Screening crystals that contain magnesium for a target effective hole mass

Among 16 crystals that contain magnesium, which reaches an effective hole mass of 2.32 mₑ to within 0.09 mₑ? VASP calculations with r2SCAN, one candidate at a time, will tell. Table: band gap of each candidate, from earlier calculations.

```
candidate          band gap (eV)
MgZn3Te2S2 (P3m1)           1.02
MgCd5SeS5 (Cm)              1.74
CsMgSb (P4/nmm)             1.16
Mg2Zn3Cd3O8 (Pm)            0.98
SrMgC2O6 (Pmc2_1)           5.00
MgAl4CdS8 (F-43m)           2.98
Mg2Cd4Te5S (Cm)             1.57
MgZnSe2 (I-42d)             2.59
MgZrInIr (F-43m)            0.88
CaMg5W2O12 (P-1)            3.08
MgCd6Te6Se (Cm)             1.26
MgGe3O7 (C2)                3.56
SrMg2AsP (P4mm)             2.01
MgZn3CdSe5 (Imm2)           1.77
MgCd4HgSe3S3 (Cm)           1.17
Mg3Hg3SeS5 (P3m1)           0.49
```

Among crystals that contain magnesium, a larger band gap has mostly gone with a larger effective hole mass in earlier results, and the search uses this.

We start with MgZnSe2 and obtain 0.42 mₑ. The value falls short of the target, so the next candidate has a larger band gap. SrMgC2O6, at 5.00 eV, gives 2.37 mₑ. That is the crystal sought. Search complete after two runs.